A maximum zone-centre phonon frequency without LO shift of 310 cm⁻¹, within 20 cm⁻¹, is looked for among 10 crystals of three elements. Candidates are calculated singly with PET-OMat-S+D3(BJ) in UPET.

Values of mean nearest-neighbour distance, known for each candidate from previous calculations, are summarised in the following table.

| candidate | mean nearest-neighbour distance (Å) |
|---|---|
| TiZnO3 (Pna2_1) | 1.912 |
| Ga6PN5 (P-6m2) | 1.939 |
| NiICl (R3m) | 2.526 |
| CdSiAs2 (I-42d) | 2.434 |
| WMo3S8 (Imm2) | 2.399 |
| Cd6Te5Se (P31m) | 2.753 |
| AlInS3 (Cm) | 2.401 |
| Sc6Te7Se2 (C2/m) | 2.741 |
| Sc2Si2O7 (C2/m) | 1.717 |
| MgPbN2 (R-3m) | 2.300 |

Among crystals of three elements, a larger mean nearest-neighbour distance has mostly been found together with a lower maximum zone-centre phonon frequency without LO shift in earlier results. The choice of the next candidate was guided by this.

The first candidate is MgPbN2, for which 489 cm⁻¹ is obtained.

With the result above the target, NiICl is calculated next, as its mean nearest-neighbour distance of 2.526 Å is larger. This yields 238 cm⁻¹.

Fitting a straight line to the last two results gives a mean nearest-neighbour distance of about 2.461 Å. So CdSiAs2 is next, at 2.434 Å. Its result is 387 cm⁻¹.

Search outcome: no match. According to the guiding rule and the values computed so far, the wanted crystal should have a mean nearest-neighbour distance in the range 2.434 Å to 2.526 Å. No candidate left untested falls within this range. The closest value, 238 cm⁻¹, was given by NiICl.